The task is to find, among 10 crystals that contain bismuth, a crystal with a mean nearest-neighbour distance of 2.826 Å, to within 0.050 Å. Each candidate is calculated separately with PBEsol in Quantum ESPRESSO 7.5.

The following table gives the known mean atomic mass for each candidate.

```
candidate	mean atomic mass (u)
BiO2 (C2/c)	80.3
CaTlBi (half-Heusler)	151.1
RbBi2 (I4_1/amd)	167.8
Ba3Bi2O6 (I4/mmm)	84.2
Ta2PbBi2O9 (I4/mmm)	80.8
Bi2O3 (P2_1/c)	93.2
Ga4BiSbAs2 (Pmm2)	94.9
Y3BiCl12 (Im-3m)	56.3
Rb3KBi8 (P-4m2)	163.9
AlIn5Bi6 (P-4m2)	154.6
```

Earlier results for crystals that contain bismuth show that those with a higher mean atomic mass mostly have a larger mean nearest-neighbour distance. This guides the choice of the next candidate.

First we calculate RbBi2: the mean nearest-neighbour distance is 3.529 Å. The result exceeds the target. We pick a crystal with a lower mean atomic mass, Bi2O3 at 93.2 u, and obtain 2.181 Å. We need a higher value and therefore a higher mean atomic mass. The next candidate, CaTlBi (151.1 u), yields 3.203 Å. The value is too high. Ga4BiSbAs2, with a lower mean atomic mass of 94.9 u, comes next and gives 2.539 Å. The search ends without a match. Based on the results so far and the search rule, the wanted crystal should have a mean atomic mass between 94.9 u and 151.1 u, but none of the untried candidates falls in that range. The closest result came from Ga4BiSbAs2, with 2.539 Å.